At which strain along [0001] under uniaxial stress does the volume per atom of Y3InN4 (R-3m) reach 13.96 Å³, within 0.01 Å³? Runs with r2SCAN in VASP answer this. Runs are restricted to -2.4, -1.6, -0.8 and 0 %, and the search is confined to these settings.

The search begins at 0 %, with a result of 14.14 Å³. It is known that stretching a crystal usually gives it more volume. Because the current value is too high, the next run used -1.6 % and obtained 14.00 Å³.

A linear estimate puts the target at roughly -2.06 %, so the next run is at -2.4 %, the closest setting. It gives 13.94 Å³. The search ends without a match. The target of 13.96 Å³ lies between the results for -2.4 % and -1.6 %, which are adjacent settings, yet both miss the tolerance. Of the two, -2.4 % comes closest with 13.94 Å³. Linear interpolation puts the target near -2.13 %.